Which of 13 crystals that contain chromium has a net spin moment per atom of 0.5 μB, within 0.1 μB? To answer this, the net spin moment per atom was calculated one candidate at a time using PBE in GPAW.

For each of the candidates, the mean nearest-neighbour distance had already been calculated previously, and the values are listed below.

| candidate | mean nearest-neighbour distance (Å) |
|---|---|
| NbCrSiC (P4/mmm) | 2.290 |
| Cr5NiTe6 (P-3m1) | 2.793 |
| CrH2 (I4/mmm) | 1.793 |
| TiCrS2 (P-3m1) | 2.444 |
| Mn3CrO6 (R3) | 1.955 |
| CrAuS2 (P-3m1) | 2.522 |
| NbCrCN (R3m) | 2.100 |
| ZrHfCrN3 (P3m1) | 2.184 |
| CrAl8W (C2/m) | 2.663 |
| CrWSiN (Pmm2) | 2.169 |
| NaCrO2 (R-3m) | 2.119 |
| Cr2Se3 (R-3) | 2.523 |
| CaNbCrPbO6 (F-43m) | 2.137 |

Since earlier results for crystals that contain chromium show that a larger mean nearest-neighbour distance generally comes with a larger net spin moment per atom, this was used as a guide in the search.

The first candidate is Mn3CrO6, whose net spin moment per atom comes out as 0.3 μB. Since the result is too low, I chose a crystal with a larger mean nearest-neighbour distance next, namely NbCrCN (2.100 Å), and it gives 0.5 μB. As this falls within the allowed deviation from 0.5 μB, this crystal is the one that was sought, and the search stopped here.